Pressure as a control on the mean nearest-neighbour distance of Hf2WMoN4 (C2/m)

This search targets a mean nearest-neighbour distance of 2.1888 Å, within 0.0005 Å, for Hf2WMoN4 (C2/m). The variable is the pressure, and PET-OMAD-S calculations in UPET supply each value. Only the settings 0, 1.5, 3 and 4.5 GPa enter the calculations, so the answer must come from among them.

Starting at 0 GPa, we find 2.1993 Å. The current result is too high, and pressure usually brings the atoms closer together. The next run therefore uses 1.5 GPa and yields 2.1958 Å. The linear estimate from the last two runs points to about 4.5 GPa. We run the nearest available setting, 4.5 GPa, and obtain 2.1890 Å. This meets the target of 2.1888 Å within the tolerance, so no further runs are needed.